### Looking through crystals of four elements for a set value of band gap

Which of these 9 crystals of four elements reaches a band gap of 1.1 eV, within 0.1 eV? We find out by running PBEsol in VASP 6.6.1 on one candidate after another. For each candidate we already know the mean atomic mass, shown in the table below.

```
candidate,mean atomic mass (u)
Al4GaBi3O12 (R3),50
SrNb2Sn3O9 (P-3m1),52
AlGa3Sb2N2 (Cmm2),63
Nb4AsP3O16 (P1),33
GaInSbP (I2_12_12_1),84
Si2SnCO8 (P-4m2),26
RuSnPb2O6 (I4/m),73
Ti2W2SiC3 (P-3m1),66
MgCo6Si4Ge2 (P3m1),49
```

Earlier results give a guide for crystals of four elements: when the mean atomic mass is higher, the band gap is mostly smaller.

The first candidate is Ti2W2SiC3, and its band gap comes out as 0.0 eV. Below the target, so we choose SrNb2Sn3O9, whose mean atomic mass of 52 u is lower, and obtain 2.1 eV. The last two results, joined by a straight line, suggest a mean atomic mass of about 59 u. Nearest among the rest is AlGa3Sb2N2 with 63 u, and it comes out at 0.0 eV. Let's close this search. Our rule and the runs so far tell us the right crystal should sit between 52 u and 63 u in mean atomic mass. There is no remaining candidate in that interval. Of everything we computed, SrNb2Sn3O9 came closest, with 2.1 eV.